A crystal with a set net spin moment per atom among crystals that contain antimony

Looking among 16 crystals that contain antimony for a net spin moment per atom of 0.92 μB within 0.06 μB. Net spin moment per atom is calculated for one candidate at a time, with PBEsol in GPAW 26.7.0. Structures were relaxed beforehand with PBE.

From earlier calculations, the candidates have the following densities of states near the Fermi level.

| candidate | structure | DOS within 0.2 eV of the Fermi level (states/eV per atom) |
|---|---|---|
| Fe2Cu2SbAs | P4mm | 0.5 |
| CeTi2Ga2Sb | P4mm | 1.7 |
| NbMnSb2 | P-3m1 | 0.7 |
| MnPtSb | half-Heusler | 0.3 |
| FeRuSb2O6 | C2/m | 0.7 |
| VWSb2 | P-6m2 | 0.9 |
| Co2Cu2SbAs | P4mm | 0.8 |
| MnCoSb | half-Heusler | 0.6 |
| MnNiSb | half-Heusler | 0.3 |
| CrWSb2 | P-6m2 | 0.7 |
| FePtSb | P-62m | 1.3 |
| MnPdSb | half-Heusler | 0.3 |
| CrSb | NiAs type | 0.6 |
| Mn2PbSb | P-6m2 | 0.6 |
| MnSb | NiAs type | 0.6 |
| Mn3FeSb4 | P2/m | 0.9 |

In earlier results for crystals that contain antimony, the net spin moment per atom is mostly smaller when the density of states near the Fermi level is higher. This is used to pick candidates.

1. MnPdSb first: 1.36 μB.
2. This is too high, so a crystal with a higher density of states near the Fermi level is taken next: CrSb, whose density of states near the Fermi level is 0.6 states/eV per atom. It gives 1.39 μB.
3. Against the rule of thumb, CrSb lies further from the target. Density of states near the Fermi level is not the whole story. Continuing. To bring the result down, VWSb2 was tried, having a higher density of states near the Fermi level of 0.9 states/eV per atom. It gives 0.00 μB.
4. The result is too low, so NbMnSb2 follows, its density of states near the Fermi level lower at 0.7 states/eV per atom. Result 0.86 μB.

Done: NbMnSb2 gives 0.86 μB, in four runs.